Worked solution: matching the in-plane stress of GaInSbP (P3m1) by choice of biaxial strain in the (0001) plane

The task is to find the biaxial strain in the (0001) plane that brings the in-plane stress of GaInSbP (P3m1) to -0.85 GPa within 0.20 GPa. I use PBE in the unnamed code for each run. Runs are only possible at -2, -1, +1 and +2 %.

At +2 % I obtain 1.77 GPa.

-1 % is the next setting I try, because the value is too high and more stretching needs more tensile stress. It yields -0.98 GPa.

The result lies within the tolerance, and I end the search.